The aim here is to find the strain along [0001] under uniaxial stress for which Fe2SbTe (P-6m2) has a density of states near the Fermi level of 0.859 states/eV per atom, within 0.005 states/eV per atom, using r2SCAN calculations in VASP. Prior to these calculations, the structures were relaxed with PBEsol. Runs are limited to -1.6, -0.8, 0, +0.8 and +1.6 %, and no intermediate settings are available.

The first run, at 0 %, gives 0.889 states/eV per atom. This is too high, and a single run does not show which way to go, so a second run is made at +1.6 %. It gives 0.936 states/eV per atom. From the last two runs, a linear estimate puts the target at roughly -1.02 %. The run at -0.8 %, the nearest available setting, gives 0.862 states/eV per atom. This lies within the tolerance, and the search is complete after three runs in total.